Finding the strain along [100] under uniaxial stress that gives AlInAs2 (P-4m2) a chosen uniaxial stress

To find where the uniaxial stress of AlInAs2 (P-4m2) equals 0.6 GPa within 0.1 GPa, we vary the strain along [100] under uniaxial stress and calculate each setting with PET-OMAD-S in UPET. We compute this quantity only at -1.6, -0.8, +0.8 and +1.6 %.

The search begins at +1.6 %, which yields 1.2 GPa. Because more stretching needs more tensile stress and the present value is too high, we choose -0.8 % as the next setting. It gives -0.6 GPa. The straight line through the two most recent points crosses the target at roughly +0.80 %. Running at +0.8 %, as close as the settings allow, gives 0.6 GPa. This result lies within the tolerance, and the search ends.